The question here is at which biaxial strain in its plane the mean nearest-neighbour distance of AlPd4RuI2 (single layer) comes to 2.713 Å, to within 0.001 Å. Calculations with CHGNet 0.3.0 in the chgnet package are used to find it. The settings open to us are limited to 0, +1, +2 and +3 %, so only these can be considered.

We begin at 0 %, which gives 2.734 Å. Too high at the first, end-of-range setting. That leaves settings on one side only. The next, +2 %, gives 2.723 Å.

If we draw a straight line through the last two results, it meets the target near +3.8 %. We therefore run at +3 %, the closest available setting, and obtain 2.714 Å. Since this falls within the tolerance, the search ends after three runs.